Among 9 crystals that contain mercury, a crystal is sought whose minimum direct gap is 1.615 eV, within 0.040 eV. Each candidate is calculated in turn with LDA, using Elk 10.4.9. Structural relaxation had been carried out earlier with PBE+D3(BJ), not with the method of these calculations. The mean atomic mass is already known for each candidate and is listed below.

\begin{tabular}{lrr}
\hline
candidate & structure & mean atomic mass (u) \\
\hline
CdHgBr4 & P-4m2 & 105.44 \\
Hg3TeS2 & C2 & 132.25 \\
HgIBr & P-4m2 & 135.80 \\
SrHgPBr & Pmm2 & 99.77 \\
CdHgI4 & P-4m2 & 136.77 \\
CdHgI2Br2 & Pmm2 & 121.10 \\
CdHgCl4 & C2/m & 75.80 \\
CdHgCl4 & P-4m2 & 75.80 \\
HgSe & P3\_221 & 139.78 \\
\hline
\end{tabular}

Previous calculations on crystals that contain mercury show a tendency for the minimum direct gap to be smaller when the mean atomic mass is higher, and this informs the selection. The calculation for Hg3TeS2, the first candidate, gives a minimum direct gap of 0.606 eV. The result falls short of the target, so the search turns to a lower mean atomic mass. With CdHgCl4 (P-4m2), whose mean atomic mass is 75.80 u, the value is 1.639 eV. This lies within the tolerance of the target, and the crystal is the one looked for. The search ends after two runs.